The question is at which pressure the band gap of CsLuC2O6 (C2/c) reaches 4.472 eV, within 0.010 eV. I answered it with calculations using PBEsol in VASP 6.6.1. As for the grid, it covers 0, 5, 10 and 20 GPa and nothing in between, since no other settings could be run.

Starting at 20 GPa, the result is 4.538 eV. With the first run at the end of the range already too high, the search could only move one way. Running 5 GPa gave 4.470 eV. That matches 4.472 eV within tolerance, so the search is done. To hit 4.472 eV exactly, interpolation between runs suggests about 5.44 GPa.